At what biaxial strain in the (001) plane does the in-plane stress of MgGeTe3 (Pm) come to 0.6 GPa, within a tolerance of 0.1 GPa? This is settled by calculations at the rev-vdW-DF2 level in VASP. Calculations are, however, available only at -2.4, -1.2, +1.2 and +2.4 %, so the answer must be drawn from these settings alone.

Starting at +2.4 %, one obtains 1.1 GPa. It is known that more stretching needs more tensile stress. As the result obtained so far is too high, the search moves accordingly to -1.2 %, where the value is -0.7 GPa.

A linear estimate from the last two points places the target near +1.4 %, so the next run is at +1.2 %, the closest setting available. It gives 0.6 GPa. This agrees with the target of 0.6 GPa to within the tolerance, and the search ends after three runs.